We search for the pressure that brings the lattice parameter a of Ca2TiSnO6 (P4/mmm) to 3.93 Å ± 0.01 Å, using r2SCAN in VASP 6.6.1. Runs are restricted to 0, 3, 6, 9 and 12 GPa, with no intermediate settings possible.

A first calculation at 6 GPa returns 3.91 Å. The value so far is too low. Since pressure usually shortens the lattice parameters, the next run uses 0 GPa, which gives 3.95 Å.

A straight line through the last two runs reaches the target at about 3.0 GPa. The nearest available setting is 3 GPa, which gives 3.93 Å. This meets the target within the tolerance, which ends the search.

All runs described above are listed below in the order they were made.

```
pressure (GPa)  a (Å)
6                3.91
0                3.95
3                3.93
```